Picking out one of the crystals that contain sodium by its band gap

We are looking for a crystal among 11 crystals that contain sodium whose band gap is 7.1 eV to within 0.2 eV. The band gap is calculated for one candidate after another, using PBE in GPAW. The structures themselves come from an earlier relaxation with PBEsol, not from the method used for the properties.

Here are the candidates with their mean atomic mass, which is known in advance.

| candidate | mean atomic mass (u) |
|---|---|
| NaPF6 (Fm-3m) | 20.99 |
| CsNaPb2I6 (P4/mmm) | 133.17 |
| NaMoO2 (R-3m) | 37.73 |
| Na2CuP (Cmcm) | 35.12 |
| KNa3Al2In2 (P-4m2) | 48.96 |
| NaAg2 (cubic Laves) | 79.58 |
| NaTa2O6 (Fd-3m) | 53.43 |
| NaLiCl2 (R-3m) | 25.21 |
| Na2MgPb (P6_3/mmc) | 69.37 |
| Na2TiCl6 (Fm-3m) | 34.06 |
| Na2TiO3 (Immm) | 23.64 |

Among crystals that contain sodium, earlier results show that the band gap is mostly smaller when the mean atomic mass is higher. This guided which candidate we tried.

The first candidate is NaTa2O6, and its band gap comes out as 0.0 eV. This is too low, so we next take a crystal with a lower mean atomic mass: NaPF6, whose mean atomic mass is 20.99 u. It gives 7.0 eV. So this is the crystal that was sought, and the search ends at this point.